The task for Fe2GeP (P-6m2) is to find the pressure that brings its volume per atom to 12.111 Å³, within 0.030 Å³, using PBEsol calculations in GPAW. Runs can be done at 0, 2.5, 5, 7.5 and 10 GPa only.

Run 1, at 10 GPa, comes out at 11.859 Å³. With the value too low and the fact that pressure lowers the volume per atom, 5 GPa is the next setting to run. It yields 12.120 Å³. That is within tolerance, so the search stops here. By interpolation, the setting for exactly 12.111 Å³ is about 5.17 GPa.